Which of 8 crystals that contain bismuth has a linear thermal expansion coefficient at 300 K of 15.7 ×10⁻⁶/K, within 0.5 ×10⁻⁶/K? We calculated the linear thermal expansion coefficient at 300 K for one candidate at a time with PET-OMAD-S in UPET 0.3.1.

Previous calculations provide the Debye temperature for every candidate, listed below.

```
candidate       structure  elastic Debye temperature (K)
LuBi2BrO4          P4/mmm                            291
CaAuBi       half-Heusler                            194
YPtBi        half-Heusler                            230
CsBiSe2              R-3m                            164
Mg4Ag4BiSb3         P-43m                            179
BiVO4              I4_1/a                            373
Tl2Bi2TeSe3            Cm                            156
RbBi2         cubic Laves                            128
```

For crystals that contain bismuth, earlier results show that a higher Debye temperature mostly goes with a smaller linear thermal expansion coefficient at 300 K. The choice of candidate follows this.

The search starts with CsBiSe2, giving 24.3 ×10⁻⁶/K. Above the target, hence a higher Debye temperature: LuBi2BrO4, with 291 K, gives 17.7 ×10⁻⁶/K. That is too high, so next is a crystal with a higher Debye temperature: BiVO4, at 373 K. It gives 11.8 ×10⁻⁶/K. The search ends without a match. Judging by the results so far and the rule that guided the search, the crystal sought should have a Debye temperature between 291 K and 373 K, but none of the untried candidates falls within that range. The closest result was that of LuBi2BrO4, at 17.7 ×10⁻⁶/K.